The strain along [001] under uniaxial stress at which the density of AgPtMo2 (Pmm2) reaches 12.239 g/cm³, within 0.007 g/cm³, was determined from EAM calculations performed with LAMMPS. The search is limited to the values -2, -1, 0, +1 and +2 %, at which calculations can be performed.

A value of 12.316 g/cm³ resulted from the initial run at 0 %. The value obtained so far was too high. Since stretching a crystal usually lowers its density, the search moved to +1 %, which gave 12.281 g/cm³. A straight line through the last two runs reaches the target at about +2.2 %. The nearest available setting, +2 %, gave 12.242 g/cm³. The deviation from the target of 12.239 g/cm³ is smaller than the tolerance, and the search was stopped at this point.